## Tuning the minimum direct gap of CdPbSeS (R3m) by biaxial strain in the (0001) plane

This entry seeks the biaxial strain in the (0001) plane at which CdPbSeS (R3m) has a minimum direct gap of 0.83 eV. A deviation of 0.01 eV is accepted. The runs use PBE in PySCF 2.15.1. The crystal structures had been relaxed beforehand with PBEsol. The permitted settings are -0.8, 0, +0.8 and +1.6 %. Runs at other settings are not possible.

Run one is at 0 %. It gives 0.89 eV. This is too high. One run does not show which way to go. A second run at +0.8 % gives 0.83 eV. This value counts as a match for the target of 0.83 eV. The search ends here.